A target uniaxial stress for TiMo5 (P4/mmm): search over the strain along [100] under uniaxial stress

The uniaxial stress of TiMo5 (P4/mmm) is to be brought to -5.87 GPa, within 0.60 GPa. The required strain along [100] under uniaxial stress is found by runs with EAM, done in LAMMPS. Available settings: -2, -1, +1 and +2 %. No other settings can be run.

First, +1 % is tried. It gives 2.98 GPa. -1 % is chosen next. The reason is that the current value is too high and more stretching needs more tensile stress. The run at -1 % gives -3.09 GPa.

From a linear estimate, the target is expected near -1.9 %. So -2 % is used, as the closest setting. The result is -6.18 GPa. The target of -5.87 GPa is therefore reached within the tolerance. The search stops here.

The following table shows all runs described so far. Earlier runs are placed first.

```
strain (%)  uniaxial stress (GPa)
1                            2.98
-1                          -3.09
-2                          -6.18
```